Finding the biaxial strain in the (001) plane that gives HfTi3O8 (Pm) the wanted density

Our question is this: which biaxial strain in the (001) plane brings the density of HfTi3O8 (Pm) to 3.554 g/cm³, to within 0.005 g/cm³? To find out, we run calculations with PBEsol in VASP. Only the settings -2, -1, 0, +1 and +2 % can be used for the runs, so we have to pick from this list.

Our first run is at 0 %. It gives 3.575 g/cm³. So far the value is too high. Here some physics helps: stretching a crystal usually lowers its density. Following that, we try +2 % and get 3.530 g/cm³. If we draw a straight line through the last two results, it hits the target at about +0.9 %. We run the nearest available setting, +1 %, and get 3.551 g/cm³. This falls within the tolerance, so the search is finished.